Here is a search problem. For Si3C (P3m1), at which thickness of a film with (11-20) faces does the surface energy come to 0.62 J/m² within 0.02 J/m²? The runs use PBEsol in GPAW. The available settings are limited to 5.1, 6.8, 8.4 and 10.1 Å.

As a starting point we take 6.8 Å, which gives 0.79 J/m².
Too high so far. To see which way the value moves, we make a second run at 10.1 Å, which gives 0.63 J/m².
This meets the target of 0.62 J/m² within the tolerance, which took two runs in all.